We look for the biaxial strain in the (001) plane that brings the band gap of Sr3CaSe4 (Cmmm) to 1.98 eV, allowing a deviation of 0.01 eV. The runs are PBEsol calculations carried out in Quantum ESPRESSO. The crystal structures had been relaxed beforehand with a different method, PBE. Calculations are available only at -2.4, -1.6, -0.8 and 0 %, so the answer has to be chosen from among these settings.

We begin at -2.4 % and obtain 1.94 eV. We started at one end of the available settings, and the value there is too low. Only the settings on the opposite side can help, so the next run uses -0.8 % and yields 2.05 eV.

A straight line through the last two runs reaches the target at about -1.82 %. The nearest available setting is -1.6 %, which gives 2.00 eV. Although 1.98 eV falls between the results for the neighbouring settings -2.4 % and -1.6 %, neither of them comes within the tolerance, so the search ends without a match. Of the two, -1.6 % comes closest with 2.00 eV, and interpolating linearly between them puts the target near -1.87 %.